## Shear modulus among crystals of space group Pmm2

Which of 11 crystals of space group Pmm2 has a shear modulus of 28.4 GPa, within a tolerance of 2.0 GPa? To answer this, the shear modulus is computed for each candidate in turn with PBE in CP2K.

For each candidate the formation energy is known from prior calculations, as set out below.

\begin{tabular}{lr}
\hline
candidate & formation energy (eV/atom) \\
\hline
Al4SbAs3 & -0.4022 \\
Ta2SiGe & -0.1978 \\
Al3Ir & -0.4300 \\
TaNbP2 & -1.0190 \\
AlGaSbP & -0.2922 \\
GeSn2Pb & 0.1207 \\
TiAl3 & -0.2509 \\
GeSn2Pb5 & 0.1832 \\
AlGaSbAs & -0.2769 \\
AlInSbAs & -0.2129 \\
AlInSbP & -0.2263 \\
\hline
\end{tabular}

The choice of candidates rests on earlier findings for crystals of space group Pmm2, according to which their formation energies and shear moduli mostly vary in opposite directions.

Starting with TaNbP2, the calculated shear modulus amounts to 122.3 GPa. Because this value is above the target, the next calculation concerns GeSn2Pb, whose formation energy is higher, at 0.1207 eV/atom. It returns 18.7 GPa. This result is too low, so a crystal with a lower formation energy is taken next: AlInSbAs, whose formation energy is -0.2129 eV/atom. It gives 27.0 GPa. The result matches the target of 28.4 GPa, so this crystal is the one sought, found after three runs.